The minimum direct gap of BeCd3Se2S2 (P3m1) depends on the biaxial strain in the (11-20) plane, and the task is to find the setting at which it equals 2.013 eV within 0.005 eV. All calculations use GLLB-SC in GPAW. The crystal structures used here had been relaxed beforehand with PBEsol. It should be kept in mind that the runs are restricted to the settings -0.5, 0, +0.5 and +1 %.

Starting at +1 %, the calculation returns 1.841 eV. The search began at one of the two extreme settings, and the value obtained there was too low. This leaves only the settings on a single side as options, and +0.5 % was run next. It gave 1.928 eV.

By a linear estimate from the two most recent runs, the target lies at about +0.01 %. The calculation at the nearest available setting, 0 %, gives 2.012 eV. This meets the target: at 0 % the result is 2.012 eV, close enough to 2.013 eV. The search took three runs.